**Controlling the lattice parameter a of Sc2Cu2SeS3 (C2) with the pressure**

Runs with PET-MAD-S 1.6 in UPET were used to locate the pressure at which the lattice parameter a of Sc2Cu2SeS3 (C2) equals 12.556 Å to within 0.003 Å. Only 0, 0.5, 1 and 1.5 GPa are available as settings for the runs.

The first run, at 0 GPa, gives 12.615 Å. So far the value is too high. The next setting follows from the fact that pressure usually shortens the lattice parameters, which points to 0.5 GPa. Its result is 12.593 Å. Linearly, the last two runs point to about 1.34 GPa. The nearest setting is 1.5 GPa, and the calculation there gives 12.557 Å. That meets the target within the tolerance, and the search ends there.